### Finding a crystal with a given elastic constant C33 among crystals of space group P4/nmm

Which of 12 crystals of space group P4/nmm has an elastic constant C33 of 223.17 GPa, within 10.00 GPa? We calculate the elastic constant C33 for one candidate at a time, with PBEsol in the unnamed plane-wave code.

We already know the volume per atom of every candidate from earlier calculations. Here they are.

| candidate | volume per atom (Å³) |
|---|---|
| NaMgAs | 22.7 |
| HfTaC2 | 11.5 |
| ThAl2Au2 | 19.8 |
| NaMgSb | 27.0 |
| NaAgTe | 24.8 |
| VAu | 15.0 |
| BaSrHfSnO6 | 13.9 |
| NaMgP | 21.1 |
| Na2Ag2TeSe | 23.0 |
| ThTeO | 21.0 |
| NaSnP | 26.3 |
| NaMgBi | 28.5 |

The choice follows a trend from earlier results for crystals of space group P4/nmm: a larger volume per atom mostly comes with a lower elastic constant C33.

NaSnP goes first. It gives 38.21 GPa.

Too low. ThTeO has a smaller volume per atom, 21.0 Å³. Its result is 115.84 GPa.

The last two results give a linear estimate: a volume per atom of about 13.7 Å³. We take BaSrHfSnO6, at 13.9 Å³, as the nearest remaining candidate. It gives 327.18 GPa.

Too high. VAu has a larger volume per atom, 15.0 Å³. Its result is 229.49 GPa.

This is within the tolerance of the target, and the search stops after four runs.